At which strain along [0001] under uniaxial stress does the density of Si5Ge4C (R3m) reach 3.80 g/cm³, within 0.01 g/cm³? Calculations with r2SCAN in VASP 6.6.1 are used to answer this question. Calculations are available only at the following settings: -2, -1, 0, +1 and +2 %.

The search begins at 0 %, where the result is 3.86 g/cm³. It is well established that stretching a crystal usually lowers its density. As the current result was too high, the setting +1 % was the sensible next choice, and it returned 3.83 g/cm³.

A linear estimate from the two most recent results points to roughly +2.0 %. The closest setting that can be used is +2 %, and it yields 3.80 g/cm³. This meets the target within the tolerance, and three runs were needed in all.